## Share of In replaced by Al as a means of setting the effective hole mass of In3AsP2 (Cm)

The aim here is to find the share of In replaced by Al for which In3AsP2 (Cm) has an effective hole mass of 0.23 mₑ, within 0.01 mₑ, using LAK calculations in VASP 6.6.1. The crystal structures had been relaxed with PBEsol before these calculations. Runs are limited to 0, 33.3, 50, 83.3 and 100 %, and no intermediate settings are available.

At 33.3 %, the starting point, the result is 0.32 mₑ. Because this is above the target and one run cannot show the trend, a second run at 50 % is needed. It yields 0.36 mₑ. The last step went the wrong way, so the next run is at 0 %, on the other side. It gives 0.23 mₑ. This lies within the tolerance, and the search is complete after three runs in total.

The runs described above are listed in the table below in the order in which they were carried out.

```json
[
  {"share replaced (%)": 33.3, "hole mass (mₑ)": 0.32},
  {"share replaced (%)": 50, "hole mass (mₑ)": 0.36},
  {"share replaced (%)": 0, "hole mass (mₑ)": 0.23}
]
```